The strain along [110] under uniaxial stress is sought at which the transverse strain of GaAs (zinc blende) comes to 0.307 %, to within 0.060 %. Runs use bond-order with LAMMPS. Calculations are available only at -2.4, -1.2, +1.2 and +2.4 %.

A first calculation at +2.4 % yields -0.620 %.

The last result is too low. As a crystal that is stretched in one direction usually shrinks across it, the next candidate is +1.2 %, whose run gives -0.312 %.

A linear estimate through the last two points gives about -1.2 %, so the next run is at -1.2 %. It yields 0.316 %.

This satisfies the tolerance. No more settings are tried.